We searched for the share of Na replaced by Cs at which the Debye temperature of NaCl (rock salt) equals 182.60 K to within 10.00 K. All runs used PBEsol as implemented in Quantum ESPRESSO. The accessible settings are restricted to 0, 25, 75 and 100 %.

At 25 %, the first calculation gave 215.36 K. The value was too high, but one run cannot show the direction. We therefore ran a second calculation at 0 % and obtained 310.14 K. The last run moved away from the target, so we went to the opposite side, at 75 %. This gave 151.39 K. No available setting meets the tolerance. The results for 25 % and 75 %, two adjacent settings, lie on either side of 182.60 K. The better of these is 75 %, giving 151.39 K. Interpolating linearly between them, the target would be reached at about 51 %.